Goal: find among 11 films that contain scandium one with a band gap of 1.1 eV within 0.1 eV. Candidates are calculated one after another using PBE in the unnamed plane-wave code. Earlier calculations give the mean nearest-neighbour distance for every candidate. These values are listed here.

| candidate | crystal structure | film | mean nearest-neighbour distance (Å) |
|---|---|---|---|
| YScAlInN4(010) | Cm | 7.0 Å | 1.9827 |
| ScAl2InO6(001) | P2_1/c | 7.7 Å | 1.8532 |
| ScNb2VB4(010) | Amm2 | 8.3 Å | 2.0450 |
| ScInO3(11-20) | R3c | 8.2 Å | 2.0585 |
| Sc2CN(110) | P4/mmm | 11.5 Å | 2.2570 |
| Sc3Al2N5(010) | Immm | 8.9 Å | 2.1183 |
| Sc4Se2SO3(100) | C2 | 4.4 Å | 2.1696 |
| Y2ScInN4(100) | I4/mmm | 4.8 Å | 2.2341 |
| ScNbSi2(010) | Pmc2_1 | 10.4 Å | 2.5326 |
| ScGaIn2N4(11-20) | – | 7 Å, Ga at the surface | 1.9886 |
| Sc3GaIn2N6(100) | C2/m | 4.8 Å | 2.1337 |

Known trend for films that contain scandium: as mean nearest-neighbour distance rises, band gap mostly falls. The choice of candidates follows this.

The search starts with ScNb2VB4(010), which gives 0.0 eV. Too low. So the next pick has a smaller mean nearest-neighbour distance. YScAlInN4(010), with 1.9827 Å, gives 1.4 eV. Linear estimate: mean nearest-neighbour distance about 1.9960 Å. Closest left: ScGaIn2N4(11-20), at 1.9886 Å. Value: 1.3 eV. End of search. The mean nearest-neighbour distance of the wanted crystal should be between 1.9886 Å and 2.0450 Å. That estimate rests on the results and on the search rule. No untried candidate falls in this range. The closest result came from ScGaIn2N4(11-20): 1.3 eV. Total: three runs.